The following runs, performed with PBEsol in Quantum ESPRESSO, seek the pressure that brings the transverse speed of sound of Cu3Au (Cu3Au type) to 2.326 km/s, with a tolerance of 0.010 km/s. Calculations are available only at the following settings: 0, 4, 8 and 12 GPa.

A first calculation at 0 GPa returns 2.127 km/s.

At the extreme setting used first, the value was too low. This leaves only the settings on one side to be tried. The run at 8 GPa gives 2.267 km/s.

The straight line defined by the last two runs meets the target at approximately 11.4 GPa. The next run is therefore made at 12 GPa, the nearest available setting, giving 2.333 km/s.

With this result inside the tolerance, the search is complete after three runs.